# Candidates from crystals with the rock-salt structure with a target lattice parameter a

The aim is to find, among 9 crystals with the rock-salt structure, one with a lattice parameter a of 5.7882 Å, within 0.0800 Å. Candidates are calculated one by one with revTPSS in VASP 6.6.1.

The following table gives the known mean atomic mass of every candidate.

| candidate | mean atomic mass (u) |
|---|---|
| ScSb | 83.4 |
| AlN | 20.5 |
| SnTe | 123.2 |
| ZrTe | 109.4 |
| YSb | 105.3 |
| MgO | 20.2 |
| SnSe | 98.8 |
| PbS | 119.6 |
| PbTe | 167.4 |

In earlier results for crystals with the rock-salt structure, the lattice parameter a is mostly larger when the mean atomic mass is higher. This is used to choose the next candidate.

The first candidate is PbTe, with a calculated lattice parameter a of 6.4892 Å. Too high. The next choice is SnTe, whose mean atomic mass is lower at 123.2 u. It yields 6.3210 Å. The value is above the target, so SnSe comes next. Its mean atomic mass, 98.8 u, is lower, and its result is 5.9894 Å. A straight line through the last two results puts the target at a mean atomic mass of about 84.0 u. Of the remaining candidates, ScSb comes nearest, with 83.4 u. It gives 5.8404 Å. This is the crystal sought, and the search ends.